We sought, among 12 crystals of three elements, a crystal with a transverse speed of sound of 1.62 km/s to within 0.10 km/s. Candidates were calculated one after another with CHGNet 0.3.0 using the chgnet package.

For all candidates, the mean atomic mass is known in advance, as listed below.

| candidate | mean atomic mass (u) |
|---|---|
| Ga2SbAs (P-4m2) | 84.0 |
| CsMnF3 (cubic perovskite) | 49.0 |
| ZnCd3Se4 (P-43m) | 89.8 |
| LiTiO2 (P4/mmm) | 21.7 |
| Sc2Si2O7 (C2/m) | 23.5 |
| NdRh3B (Pm-3m) | 92.8 |
| GaAlAs2 (P-4m2) | 61.6 |
| Mn3SO6 (R-3) | 29.3 |
| SnPbO3 (cubic perovskite) | 74.8 |
| CrReO6 (P4/mmm) | 41.8 |
| Ga2BAs3 (P3m1) | 62.5 |
| HfGeO4 (R-3m) | 52.5 |

Earlier results establish a tendency within crystals of three elements: those with a higher mean atomic mass mostly have a lower transverse speed of sound. The candidates were chosen with this in mind.

The first candidate, CrReO6, gives a transverse speed of sound of 3.91 km/s. Since the result is too high, NdRh3B, whose mean atomic mass is higher at 92.8 u, was calculated next, giving 1.64 km/s. This agrees with the target of 1.62 km/s within the tolerance, so this crystal is the one sought, identified after two runs.